# Search over biaxial strain in the (0001) plane for a wanted volume per atom of Si2GeSn2 (R3m)

This workflow looks for the biaxial strain in the (0001) plane that brings the volume per atom of Si2GeSn2 (R3m) to 26.27 Å³, allowing a deviation of 0.07 Å³, and answers the question with GFN1-xTB calculations in tblite. Calculations are limited to a fixed set of settings, namely -2, -1, 0, +1 and +2 %.

At 0 %, the starting point, the result is 26.62 Å³. The value obtained so far is too high. Because stretching a crystal usually gives it more volume, the search moves to -2 %, which gives 25.98 Å³. A linear estimate based on the last two runs gives about -1.1 %, and the run at the nearest available setting, -1 %, results in 26.29 Å³. With this, the target of 26.27 Å³ is met within the tolerance, and no further runs are needed.